At which share of Zn replaced by Mg does the band gap of Zn5CdO6 (Cm) come to 0.54 eV, within 0.06 eV? Calculations with LDA, performed in CP2K 2026.2, are used to answer this. The crystal structures used here had previously been relaxed with r2SCAN. Only the following settings can be evaluated: 0, 20, 60, 80 and 100 %.

The search begins at 100 %, which gives 1.94 eV. With the first run at the limit of the range giving too high a value, the remaining settings all lie on one side of it. Of these, 80 % is taken next. The result is 1.73 eV. Moving in the same direction, a run is made at 20 %, since the previous step fell short. It gives 0.66 eV. The last step went in the right direction but not far enough. The next run, at 0 %, gives 0.35 eV. The neighbouring settings 0 % and 20 % give results on either side of 0.54 eV, and both miss the tolerance. The best available setting is therefore 20 %, with 0.66 eV. On a straight line between the two results, the target corresponds to about 12 %.